Calculations with rev-vdW-DF2 in VASP, made for one candidate at a time, are used to identify which of 14 crystals that contain platinum has a Young's modulus of 154.9 GPa, within 6.0 GPa.

For each candidate, the mean nearest-neighbour distance is known from earlier calculations and is given here.

```json
[
  {"candidate": "Pd3Pt (Cu3Au type)", "mean nearest-neighbour distance (Å)": 2.77},
  {"candidate": "ZrPt2S6 (P-31m)", "mean nearest-neighbour distance (Å)": 2.43},
  {"candidate": "PtS2 (P6_3mc)", "mean nearest-neighbour distance (Å)": 2.40},
  {"candidate": "PtSe2 (CdI2 type)", "mean nearest-neighbour distance (Å)": 2.54},
  {"candidate": "MnPt3 (Cu3Au type)", "mean nearest-neighbour distance (Å)": 2.76},
  {"candidate": "HfPtS4 (P3m1)", "mean nearest-neighbour distance (Å)": 2.47},
  {"candidate": "PdPtSe2S2 (P2_1)", "mean nearest-neighbour distance (Å)": 2.31},
  {"candidate": "PtS2 (CdI2 type)", "mean nearest-neighbour distance (Å)": 2.40},
  {"candidate": "Cu3Pt (Cu3Au type)", "mean nearest-neighbour distance (Å)": 2.62},
  {"candidate": "NbPtSe2S2 (P3m1)", "mean nearest-neighbour distance (Å)": 2.49},
  {"candidate": "Zr2PtS6 (P-31m)", "mean nearest-neighbour distance (Å)": 2.47},
  {"candidate": "PtTeO (P3m1)", "mean nearest-neighbour distance (Å)": 2.43},
  {"candidate": "HfPtSi (half-Heusler)", "mean nearest-neighbour distance (Å)": 2.63},
  {"candidate": "HfPtSe2S2 (Pm)", "mean nearest-neighbour distance (Å)": 2.49}
]
```

Earlier results for crystals that contain platinum show that those with a larger mean nearest-neighbour distance mostly have a higher Young's modulus, and this guides the choice. Calculation begins with HfPtS4, which gives 63.2 GPa. This is too low, so a crystal with a larger mean nearest-neighbour distance comes next: HfPtSi, whose mean nearest-neighbour distance is 2.63 Å. It gives 175.4 GPa. A linear estimate puts the target at a mean nearest-neighbour distance of about 2.60 Å. Of the remaining crystals, Cu3Pt is nearest, at 2.62 Å, and it yields 155.2 GPa. With this value inside the tolerance, the search is complete after three runs.